This problem asks for the pressure that brings the lattice parameter a of Ge (diamond) to 5.6203 Å, within 0.0030 Å. Each run is a PBEsol calculation in VASP. The settings for which runs can be made are limited to 0, 0.5, 1 and 2 GPa. Values between or beyond these cannot be calculated.

The first run, at 0 GPa, gives 5.6727 Å. It is known that pressure usually shortens the lattice parameters. As the value so far is too high, the next setting lies on the side this indicates, and the run at 1 GPa gives 5.6451 Å. A linear estimate from the last two results places the target at about 1.90 GPa. The closest setting available, 2 GPa, gives 5.6196 Å. This result is acceptable within the tolerance, which ends the search.